# Finding the share of Sb replaced by P that gives AlSb (zinc blende) the wanted Debye temperature

We look for the share of Sb replaced by P that brings the Debye temperature of AlSb (zinc blende) to 281.0 K, to within 10.0 K, calculating with PBEsol in Quantum ESPRESSO 7.5. Calculations were possible only at 0, 25, 50, 75 and 100 %.

The search begins at 100 %, with a result of 536.2 K. With the first run at an extreme setting and its value too high, every remaining setting lies on one side of it. Of these, we take 50 % next, and it gives 366.0 K. Drawing a straight line through the last two results, we expect the target at about 25 %. The nearest setting we can use is 25 %. It gives 318.7 K. From the last two runs, a linear estimate gives about 5 %. We take the nearest available setting, 0 %, and obtain 283.0 K. Since the result now agrees with the target within the tolerance, no further runs are needed.